Crystals that contain zirconium: search for a prescribed formation energy

From a set of 11 crystals that contain zirconium, a crystal with a formation energy of -1.2398 eV/atom is sought, with a tolerance of 0.1000 eV/atom. The formation energy is computed for one candidate at a time using PBE in CP2K 2026.2.

The known values of mean atomic mass for the candidates are given below.

```
candidate	structure	mean atomic mass (u)
ZrNb2N3	I4/mmm	53
Ba2SrZr3O9	P-3m1	52
ZrRuSi2	P4/mmm	62
Ca4Zr4S11O	P1	45
ZrPtSi	half-Heusler	105
ZrHfNb2WN5	Imm2	71
ZrHf2C3	P-3m1	81
Li2ZrO3	C2/c	26
Y2ZrCdO6	P2_1/c	48
Sr2ZrNbO6	P4/mmm	46
Lu2Zr3Al3	Amm2	88
```

The selection of candidates is guided by earlier results for crystals that contain zirconium, in which a higher mean atomic mass mostly goes with a higher formation energy.

Y2ZrCdO6 is taken as the first candidate. The calculated formation energy is -2.9127 eV/atom. Being below the target, this result points to a crystal with a higher mean atomic mass. ZrHf2C3, whose mean atomic mass is 81 u, gives -1.0325 eV/atom. The straight line through the two latest results reaches the target at a mean atomic mass near 77 u. ZrHfNb2WN5, whose mean atomic mass of 71 u is the closest among those left, gives -1.1680 eV/atom. This crystal meets the criterion, and no further candidates need to be examined.